For NaInCl4 (R-3m) we are looking for the pressure that gives a lattice parameter a of 4.9213 Å, with a tolerance of 0.0060 Å. The calculations use PET-MAD-S 1.6 in UPET 0.3.1. Keep in mind that runs are possible only at 0, 1.5, 3 and 4.5 GPa, and at no other setting.

A first run at 0 GPa gives 4.9850 Å. Here the physics tells us where to go: pressure usually shortens the lattice parameters. Our value is too high, so we step to 3 GPa and get 4.9083 Å. The runs at 0 GPa and 3 GPa bracket the target. At 1.5 GPa, between them, we get 4.9406 Å. The settings 1.5 GPa and 3 GPa are next to each other, and the target of 4.9213 Å falls between their results. Neither is close enough. The better of the two is 3 GPa, giving 4.9083 Å. If we join the two results with a straight line, it reaches the target at about 2.4 GPa.